Picking from crystals of three elements by mean nearest-neighbour distance

Search among 14 crystals of three elements for a mean nearest-neighbour distance of 2.134 Å, tolerance 0.040 Å. Each candidate run separately with r2SCAN in VASP. Mean atomic mass for all candidates, known beforehand:

```json
[
  {"candidate": "PdPt3Ge4 (Pm)", "mean atomic mass (u)": 123},
  {"candidate": "Al4As3P (R3m)", "mean atomic mass (u)": 45},
  {"candidate": "La9Pd4Pt2 (P1)", "mean atomic mass (u)": 138},
  {"candidate": "MgZnO2 (P-4m2)", "mean atomic mass (u)": 30},
  {"candidate": "SrCdHg2 (Heusler)", "mean atomic mass (u)": 150},
  {"candidate": "Hf3SnS8 (P2)", "mean atomic mass (u)": 76},
  {"candidate": "TiTaCo6 (P4/mmm)", "mean atomic mass (u)": 73},
  {"candidate": "Zn7Se3S4 (R3m)", "mean atomic mass (u)": 59},
  {"candidate": "WMoC (Pca2_1)", "mean atomic mass (u)": 97},
  {"candidate": "GeSnS2 (R-3m)", "mean atomic mass (u)": 64},
  {"candidate": "NaTiO2 (R-3m)", "mean atomic mass (u)": 26},
  {"candidate": "Sn8Se5S3 (C2/m)", "mean atomic mass (u)": 90},
  {"candidate": "AlInO3 (R3c)", "mean atomic mass (u)": 38},
  {"candidate": "Cd4CI4 (I4/mmm)", "mean atomic mass (u)": 108}
]
```

Earlier results on crystals of three elements: mean atomic mass and mean nearest-neighbour distance mostly rise together. A higher mean atomic mass usually means a larger mean nearest-neighbour distance. This guides which candidate to try.

Al4As3P first. Result: 2.422 Å.

Too high. Next comes NaTiO2, whose mean atomic mass is lower at 26 u. Its result is 2.133 Å.

This crystal is the one we wanted. Search done after two runs.